Matching a target mean nearest-neighbour distance within crystals of space group Cm

Among 10 crystals of space group Cm, the aim is to find one whose mean nearest-neighbour distance is 2.1959 Å, within 0.0200 Å. Each candidate is calculated in turn with PET-MAD-S 1.6 using UPET 0.3.1.

Already available for all candidates is the mean atomic mass, listed here:

```
candidate       mean atomic mass (u)
Ta3Nb3C2N4                     75.13
TiWO4                          49.28
Al2GaIn3Sb3As3                 88.18
Si5GePb2                       78.43
YSc4Al2InN8                    34.35
ZrTi2Pb3O9                     63.50
Al2Ga3InAs6                    68.96
TiNbCN                         41.70
Zr2Ta4WC7                      83.87
Ga2SnPbAs2P2                   84.64
```

In earlier results for crystals of space group Cm, mean atomic mass and mean nearest-neighbour distance have mostly risen together, a higher mean atomic mass going with a larger mean nearest-neighbour distance. This helps decide which candidate to try. The first candidate is TiNbCN, with a mean nearest-neighbour distance of 2.1492 Å. That is too low, so a crystal with a higher mean atomic mass comes next: TiWO4, whose mean atomic mass is 49.28 u. It gives 1.8778 Å. The result for TiWO4 moved away from the target, against the rule of thumb, so the mean atomic mass is not all that counts. The search continues. Since the value is too low, the search turns to a higher mean atomic mass, choosing Ta3Nb3C2N4 (75.13 u). It gives 2.1959 Å. Since the value is within the tolerance, this crystal is the answer, and no further crystals need to be checked.